## Finding the biaxial strain in the (11-20) plane at which Sn (P6_3/mmc) reaches the wanted volume per atom

For Sn (P6_3/mmc), the aim is to find the biaxial strain in the (11-20) plane at which the volume per atom becomes 34.5 Å³, within 0.1 Å³. This was done with PBEsol, using VASP. I should say that runs are possible at -0.8, 0, +0.8 and +1.6 % and at nothing in between.

At 0 %, the first calculation gave 34.9 Å³.

Up to now the value is too high. It is known that stretching a crystal usually gives it more volume. Following that, the search moves on to −0.8 %, where the result is 34.5 Å³.

This result is close enough to 34.5 Å³, so no further runs are needed. The search took two runs in total.